The volume per atom of Ga3InN4 (Amm2) is calculated at several values of biaxial strain in the (010) plane with PET-OMat-S+D3(BJ) in UPET, until it reaches 12.549 Å³ to within 0.010 Å³. Calculations are available only at -1.5, -1, -0.5 and 0 %.

The first run, at -1 %, gives 12.370 Å³. At this stage the result is too low. It is known that stretching a crystal usually gives it more volume, so the search moved to 0 %, which gave 12.543 Å³. This lies within the tolerance, so the search ends here.